**A target minimum direct gap among crystals that contain selenium**

Using GPAW with rSCAN, minimum direct gap is calculated candidate by candidate to find which of 11 crystals that contain selenium reaches 2.08 eV within 0.06 eV. Before the present calculations, each structure was relaxed with PBE.

The table below lists the known mean atomic mass of every candidate.

```json
[
  {"candidate": "GaInSe2 (I222)", "mean atomic mass (u)": 85.6},
  {"candidate": "ZnCdSeS (P3m1)", "mean atomic mass (u)": 72.2},
  {"candidate": "GaTlTeSe (C2)", "mean atomic mass (u)": 120.2},
  {"candidate": "MgCdSe2 (P3m1)", "mean atomic mass (u)": 73.7},
  {"candidate": "GeSe4C (Cc)", "mean atomic mass (u)": 66.8},
  {"candidate": "Li3PSe2S2 (Fmm2)", "mean atomic mass (u)": 34.2},
  {"candidate": "GaInTeSe (C2)", "mean atomic mass (u)": 97.8},
  {"candidate": "Na2LiGa3Se3S3 (P31m)", "mean atomic mass (u)": 49.6},
  {"candidate": "HgPbTeSe (Pmm2)", "mean atomic mass (u)": 153.6},
  {"candidate": "ZnHgSeS (R3m)", "mean atomic mass (u)": 94.3},
  {"candidate": "MgZnSeS (R3m)", "mean atomic mass (u)": 50.2}
]
```

Earlier results for crystals that contain selenium indicate that those with a higher mean atomic mass mostly have a smaller minimum direct gap, which is used to guide the search. The first candidate, ZnHgSeS, gives a minimum direct gap of 0.59 eV. A lower mean atomic mass is needed, and Li3PSe2S2 (34.2 u) is calculated next, returning 2.10 eV. This identifies the crystal sought, which concludes the search.